This section determines the strain along [11-20] under uniaxial stress at which CoNiCu (P3m1) has a density of 8.985 g/cm³, within 0.005 g/cm³, using PBE in VASP 6.6.1. Only the following settings are available for the runs: -2.4, -1.6, -0.8 and 0 %.

A first run at 0 % results in 8.925 g/cm³. So far the value is too low. Since stretching a crystal usually lowers its density, the next setting lies on the side that corrects this, and -1.6 % gives 8.985 g/cm³. Since the result falls within the tolerance of the target, the search ends.